The aim is to find which of 10 crystals that contain ruthenium has a maximum atomic spin moment of 2.91 μB, within 0.20 μB. The maximum atomic spin moment is calculated with PBE+U in VASP, one candidate at a time. Earlier calculations give the volume per atom of each candidate, as listed in the following table.

| candidate | structure | volume per atom (Å³) |
|---|---|---|
| Ba3CoRuO6 | C2/c | 15.8 |
| EuIrRuP2 | P3_221 | 18.4 |
| GdRu2SiC | Cmcm | 15.3 |
| Fe2Co3RuO8 | Cm | 11.0 |
| EuRu4P2 | P4_2/mnm | 15.5 |
| EuRuC2 | Cmcm | 15.4 |
| Ba3Mn2RuO9 | Cm | 14.1 |
| Ca4V3RuO12 | I4/mmm | 11.5 |
| GdRuGe | Pnma | 19.3 |
| Ba2CoRuO6 | P3m1 | 13.6 |

The choice is guided by earlier results for crystals that contain ruthenium, in which a larger volume per atom was mostly accompanied by a larger maximum atomic spin moment.

For the first candidate, Ca4V3RuO12, the calculated maximum atomic spin moment is 1.17 μB.

Because the last result is too low, the search moves to a crystal with a larger volume per atom, namely Ba2CoRuO6 (13.6 Å³). The result is 2.87 μB.

That result is within the tolerance, so this is the crystal that was sought.